Target: a band gap of 6.26 eV for SiO2 (Pccn), within 0.01 eV. Variable: biaxial strain in the (100) plane. Method: r2SCAN in GPAW 26.7.0. For this search, runs are limited to 0, +1, +2 and +3 %.

The search starts at 0 %, which gives 6.41 eV. The first run used the outermost setting and gave a value that is too high. Only settings on one side remain, so the next run uses +2 %. It gives 6.26 eV. The value is within the tolerance. The search ends.